The aim here is to find the strain along [100] under uniaxial stress at which ZnCd3Se4 (Pm) has a band gap of 0.39 eV, within 0.01 eV, using LDA calculations in CP2K 2026.2. Runs are possible at 0, +0.8, +1.6 and +2.4 % and at no other setting.

We start at 0 %, which gives 0.50 eV.

The first run used a setting at the end of the available range, and its result was too high. Only settings on one side therefore remain, and the next to try is +0.8 %, which gives 0.46 eV.

A straight line through the last two runs reaches the target at about +2.20 %. The nearest available setting is +2.4 %, which gives 0.39 eV.

This lies within the tolerance, so the search ends.